Pressure as a route to a target volume per atom in YZrPt4 (F-43m)

At what pressure does the volume per atom of YZrPt4 (F-43m) reach 17.24 Å³ within 0.05 Å³? Runs with PBEsol in GPAW 26.7.0 settle this. Calculations are available only at 0, 5, 10 and 15 GPa, so the answer must be chosen from these settings.

Starting at 10 GPa gives 16.91 Å³. It is known that pressure lowers the volume per atom. The present value is too low, so the search moves to 5 GPa and obtains 17.27 Å³. This meets the target of 17.24 Å³ within the tolerance, and no further runs are needed.